Which of 11 point defects in crystals that contain arsenic has a change in volume per atom of 2.671 %, within 0.100 %? To find out, I calculated the change in volume per atom for one candidate at a time. I used PBE in VASP.

Earlier calculations provide the distance to the site's neighbours of all candidates. These values are listed below.

| candidate | crystal structure | defect | mean distance to neighbours (Å) |
|---|---|---|---|
| In2AsP | R3m | Zn-doped, cell of 28 atoms | 2.4602 |
| InAs | zinc blende | Te-doped, cell of 32 atoms | 2.9383 |
| Be2SiGeAs4 | I-4 | Ga-doped, cell of 40 atoms | 2.4588 |
| GaCoCuAs | Pmn2_1 | Hg-doped, cell of 32 atoms | 2.7777 |
| Mg2CuAgAs2 | P-4m2 | Ge-doped, cell of 24 atoms | 2.7567 |
| Al2BAs3 | P3m1 | Si-doped, cell of 24 atoms | 2.0037 |
| In3SbAs2 | Cm | 8.33% Cd | 2.7235 |
| GaIn4Sb3As2 | R3m | Mg-doped, cell of 30 atoms | 2.7146 |
| Ga2SbAs | P-4m2 | Si-doped, cell of 32 atoms | 2.5497 |
| BAs | wurtzite | P-doped, cell of 36 atoms | 1.9965 |
| Al2Ga3As3P2 | Imm2 | 16.7% Fe | 2.3603 |

Among point defects in crystals that contain arsenic, a larger distance to the site's neighbours mostly goes with a larger change in volume per atom. This is known from earlier results. It helps us choose the next candidate.

The search begins with Hg-doped GaCoCuAs. Its change in volume per atom is 1.576 %. The last result is below the target. So I looked for a larger distance to the site's neighbours. Te-doped InAs has a distance to the site's neighbours of 2.9383 Å and gives 2.608 %. The target of 2.671 % is met within the tolerance. The search over crystals took two runs.